Task: find the pressure at which the minimum direct gap of BAs (zinc blende) reaches 3.415 eV, within 0.010 eV. Calculations with LDA in PySCF. Geometry from a prior relaxation with PBEsol. Runs are available only at 0, 3, 6 and 12 GPa.

Run 1, at 0 GPa: 3.337 eV. Result of the first run is below the target. That run already sat at the limit of the range, so the search can only move one way. 3 GPa gives 3.366 eV. Estimate by straight line: 8.1 GPa. Next run at 6 GPa: 3.393 eV. The last step helped but did not reach the target, so 12 GPa is next. It gives 3.444 eV. The two neighbouring settings 6 GPa and 12 GPa bracket the target of 3.415 eV, yet both results are outside the tolerance, so the search stops here. Nearest result: 3.393 eV, for 6 GPa. Linear estimate of where the target would be reached: 8.6 GPa.